Using PET-OMAD-S as run in UPET, calculations are performed for NaInS2 (R-3m) at several values of the share of In replaced by Sc until its mean nearest-neighbour distance lies within 0.0030 Å of 2.6945 Å. It should be kept in mind that the runs are restricted to the settings 0, 33.3, 66.7 and 100 %.

As a starting point, a run at 100 % yields 2.6412 Å. With the first run at an extreme setting and its value too low, all remaining choices lay on one side. Of these, 66.7 % was taken next. Its result was 2.6519 Å. The last step went in the right direction but not far enough, so the next run is made further on, at 33.3 %. It gives 2.6663 Å. The change was in the right direction, though too small, and the setting is therefore taken further, to 0 %. The result is 2.6953 Å. This is close enough to the target to end the search, which took four runs in total.

The table below lists all of the runs described above, in the order in which they were carried out.

```
share replaced (%)  mean nearest-neighbour distance (Å)
100                                              2.6412
66.7                                             2.6519
33.3                                             2.6663
0                                                2.6953
```